For BAs (zinc blende), the shear strain between [110] and [001] giving a mean nearest-neighbour distance of 2.063 Å within 0.001 Å is sought through PBEsol calculations in VASP 6.6.1. We considered exclusively the values 0, +1.12, +2.25 and +3.38 %.

The first run, at +3.38 %, gives 2.049 Å.

An initial calculation at the limit of the range gave a value below the target. Only settings in one direction are therefore left, and +1.12 % follows with 2.062 Å.

Agreement with the target of 2.063 Å is within the tolerance, which concludes the search after two runs.